For 11 crystals that contain tin, the question is which one has a maximum zone-centre phonon frequency without LO shift of 243.4 cm⁻¹, give or take 20.0 cm⁻¹. The maximum zone-centre phonon frequency without LO shift of each candidate is calculated in turn with MACE-MPA-0 in MACE. Each candidate's mean nearest-neighbour distance comes from earlier calculations and is shown in the following table.

<table>
<tr><th>candidate</th><th>mean nearest-neighbour distance (Å)</th></tr>
<tr><td>Au2PdSn3 (P-3m1)</td><td>2.80</td></tr>
<tr><td>MgSnN2 (P3m1)</td><td>2.07</td></tr>
<tr><td>Ba4Zr2HfSnO12 (P4/mmm)</td><td>2.28</td></tr>
<tr><td>Sn5Bi3 (R3m)</td><td>3.15</td></tr>
<tr><td>SiGeSn2Se8 (Cmm2)</td><td>2.54</td></tr>
<tr><td>CoNiSnS4 (Cm)</td><td>2.26</td></tr>
<tr><td>Ni2CuSn (P3m1)</td><td>2.55</td></tr>
<tr><td>CuAu2Sn3 (C2/m)</td><td>2.75</td></tr>
<tr><td>CsSnPbI5 (Fmmm)</td><td>3.19</td></tr>
<tr><td>Ba3Ta2SnO9 (P-3m1)</td><td>2.20</td></tr>
<tr><td>Cu3Au5Sn8 (C2/m)</td><td>2.73</td></tr>
</table>

The choice of candidates follows a pattern seen in earlier results for crystals that contain tin: a larger mean nearest-neighbour distance mostly comes with a lower maximum zone-centre phonon frequency without LO shift.

The search begins with Ba4Zr2HfSnO12, which gives 757.3 cm⁻¹. With the result too high, Sn5Bi3 follows, having a larger mean nearest-neighbour distance of 3.15 Å. It gives 96.4 cm⁻¹. Too low. The search turns to Au2PdSn3, whose mean nearest-neighbour distance of 2.80 Å is smaller, and finds 174.0 cm⁻¹. Drawing a straight line through the last two points, the target lies near a mean nearest-neighbour distance of 2.49 Å. The closest candidate left is SiGeSn2Se8, at 2.54 Å, with a result of 256.8 cm⁻¹. The search ends here, since this crystal meets the target of 243.4 cm⁻¹.